Which of 10 crystals that contain phosphorus has an elastic constant C11 of 187 GPa, within 7 GPa? The elastic constant C11 is calculated with SevenNet-0 in SevenNet, one candidate at a time.

Values of formation energy for the candidates are known from earlier calculations and are given in the following table.

| candidate | formation energy (eV/atom) |
|---|---|
| Hf2TiP2O (I4/mmm) | −1.5362 |
| Al4SbAs2P (R3m) | −0.4216 |
| In7Sb2P5 (R3m) | −0.1548 |
| Al4As3P (P3m1) | −0.5247 |
| Li2Mg2PN (R3m) | −0.6119 |
| Li2Cd2PN (R3m) | −0.1520 |
| In5Sb3P2 (I-4m2) | −0.1154 |
| Hf2PC (P-3m1) | −1.0630 |
| Al2GaIn2P5 (R3m) | −0.4038 |
| AlMo4P2C (P-3m1) | −0.3816 |

Previous results show that, for crystals that contain phosphorus, the formation energies and elastic constants C11 mostly move in opposite directions: a higher formation energy goes with a lower elastic constant C11. The choice was made accordingly. First run, Li2Cd2PN: elastic constant C11 76 GPa. The value falls short of the target. A lower formation energy is chosen, that of Li2Mg2PN (−0.6119 eV/atom), giving 128 GPa. By the linear estimate, the formation energy should be about −1.1337 eV/atom. Nearest among the remaining crystals: Hf2PC, −1.0630 eV/atom, giving 244 GPa. Result after three runs: the interval from −1.0630 eV/atom to −0.6119 eV/atom is indicated for the formation energy, but no candidate left untried lies inside it. The nearest value was 244 GPa, found for Hf2PC. The search is recorded as ending without a match.